### Which of the crystals that contain manganese has the wanted shear modulus?

Here the question is which of 13 crystals that contain manganese reaches a shear modulus of 34.23 GPa, within 4.00 GPa. The candidates are calculated with PET-OMat-S in UPET, one at a time.

For each candidate, the volume per atom is known from earlier calculations:

```
candidate,volume per atom (Å³)
MnFe4Ni3Pt2 (P4mm),12.37
MnFe2CoNi8 (P4mm),11.09
MnNiPdPt (Pmmm),13.88
Mn2FeCoNi10Pd2 (I4/mmm),11.79
Mn3FeCo12 (P4/mmm),10.23
MnGeO4 (Cmmm),9.72
Ti3Mn3InP (Amm2),14.11
MnIrB4 (Pmm2),8.59
Mn2CoAuSb2 (R3m),19.23
MnFe2Co5Pt2 (P4mm),12.26
MnFe3Pd2Pt2 (Pmmm),14.06
Mn3Fe3Ge2 (Pmmm),11.57
MnCo2Ge (Heusler),11.79
```

In earlier results for crystals that contain manganese, the volume per atom and the shear modulus have mostly moved in opposite directions, so that a larger volume per atom usually means a lower shear modulus. We follow this pattern when choosing the next candidate.

First we calculate MnNiPdPt and obtain 73.78 GPa.

This is above the target. A larger volume per atom should help. Mn2CoAuSb2 has a volume per atom of 19.23 Å³, and its result is 36.26 GPa.

That is close enough to 34.23 GPa, and the search ends with this crystal.